# Worked example: tuning the maximum atomic spin moment of CuRh (WC type) through the biaxial strain in the (0001) plane

Using VASP and PBEsol, we search for the biaxial strain in the (0001) plane at which CuRh (WC type) reaches a maximum atomic spin moment of 0.15 μB within 0.01 μB. Calculations are available only at the following settings: -2, 0, +1 and +2 %.

We begin at −2 % and obtain 0.00 μB. Our first choice was an extreme setting, and it produced a value that is too low. Only one side of the range is left to search. Running 0 % gives 0.15 μB. Since this result is within the tolerance of the target, no further run is needed.